Using VASP with r2SCAN, we change the biaxial strain in the (001) plane for ZrHfNb2N4 (Pmm2) until its in-plane stress lies within 1.00 GPa of −13.69 GPa. The available settings are -2, -1, +1 and +2 %, and no others.

The run at +1 % comes first and returns 6.10 GPa.

The value so far is too high. Since more stretching needs more tensile stress, the next setting is −2 %, which gives −13.59 GPa. The result is close enough to −13.69 GPa, and the search ends here.